**Finding the biaxial strain in the (100) plane at which LuYO3 (Pnma) reaches a set band gap**

Goal: the biaxial strain in the (100) plane at which the band gap of LuYO3 (Pnma) reaches 5.639 eV, within 0.030 eV. Calculations use HSE06 in VASP 6.6.1. The input structures had been relaxed with r2SCAN first. The available settings are -1.5, 0, +1.5 and +3 %. No others can be run.

Starting point: 0 %. Result: 6.111 eV. Above target. With one point the trend is unknown, so +3 % is tried next. Result: 5.660 eV. This lies within the tolerance. The search ends.